The shear modulus of crystals of space group Pmc2_1 and how to select by it

Which of 8 crystals of space group Pmc2_1 has a shear modulus of 51 GPa, to within 2 GPa? We calculate the shear modulus for one candidate at a time, using PBEsol in the unnamed plane-wave code. The table below lists, for each candidate, the formation energy obtained in earlier calculations.

| candidate | formation energy (eV/atom) |
|---|---|
| HfTiO4 | -3.20 |
| Th2SiGe | -0.74 |
| AlCdNO | -1.32 |
| NiIrGe2 | -0.36 |
| TiSiO4 | -2.92 |
| PdPtSi2 | -0.68 |
| PdPtSiGe | -0.59 |
| SrTaNO2 | -2.50 |

To guide the choice, we use what earlier results for crystals of space group Pmc2_1 show, namely that a higher formation energy usually comes with a higher shear modulus.

For TiSiO4, our first candidate, the result is 23 GPa. We are below the target and therefore move to a higher formation energy. For AlCdNO, at -1.32 eV/atom, we find 52 GPa. We have therefore found the crystal we were looking for, after two runs in total.